Target: a volume per atom of 22.0 Å³, within 0.1 Å³, for ZnAlGaSe4 (I-4). Setting varied: pressure. Method: LDA in VASP. No setting other than 0, 0.5, 1 and 2 GPa can be run.

The first run, at 0 GPa, gives 22.9 Å³. The current value is too high, and pressure lowers the volume per atom. This points to 1 GPa as the next setting. It gives 22.4 Å³. By a linear estimate the target lies at about 1.80 GPa. The run at 2 GPa, the nearest setting, gives 22.0 Å³. This is within the tolerance, so the search ends.